Our aim was to tune the share of La replaced by Y until the density of LaSe (rock salt) came within 0.1 g/cm³ of 6.1 g/cm³. All runs were done in VASP 6.6.1 with PBEsol. The runs were limited to 0, 33.3, 66.7 and 100 %, so no other settings were available to us.

The run at 66.7 % comes out at 6.3 g/cm³.

This is too high, and one run cannot tell us which way to go, so we tried 33.3 % next. It gives 6.5 g/cm³.

That step made things worse, so we turned around and ran 100 %, which gives 6.0 g/cm³.

That lies within the tolerance of the target, so no more runs are needed.